This search looks for the pressure that brings the density of HfWN2 (P-6m2) to 15.796 g/cm³, to within 0.020 g/cm³, using SevenNet-0 in SevenNet. Because runs can only be performed at 0, 2, 4 and 8 GPa, the question comes down to choosing among these settings.

At 0 GPa, the opening run comes out at 15.685 g/cm³. It is known that pressure raises the density. Since the value found so far is too low, the search shifts accordingly to 4 GPa, where the result is 15.891 g/cm³. A linear estimate from the last two runs points to roughly 2.2 GPa, so the next run uses the nearest available setting, 2 GPa, and yields 15.794 g/cm³. With that, the target of 15.796 g/cm³ is met within the tolerance, and three runs turned out to be enough.